Calculations with MACE-MPA-0 in MACE serve to find the share of Mg replaced by Cd that brings the density of MgCu2 (I4_1/amd) to 8.89 g/cm³, to within 0.20 g/cm³. Calculations are available only at 0, 25, 50, 75 and 100 %, so the answer must be chosen from these settings.

A first calculation at 25 % yields 6.56 g/cm³.

This is too low, and one run does not show which way to go, so a second run follows at 0 %. It gives 5.75 g/cm³.

The last two points, joined by a straight line, meet the target at roughly 97 %. The closest available setting is 100 %, with a result of 8.86 g/cm³.

This agrees with the target of 8.89 g/cm³ within the tolerance, so the search ends after three runs.